What pressure gives PbSe (rock salt) the mean nearest-neighbour distance we are after

To find the pressure at which PbSe (rock salt) has a mean nearest-neighbour distance of 3.013 Å (within 0.005 Å), I did a series of PET-OMAD-S runs with UPET 0.3.1. We can run at 0, 2, 4 and 6 GPa, but not at anything in between or beyond those.

The first run, at 0 GPa, gave 3.052 Å.

Because pressure usually brings the atoms closer together, a value that is too high tells you which side of the range to search. I therefore went to 2 GPa and got 3.013 Å. That falls within the tolerance, so no further runs were needed.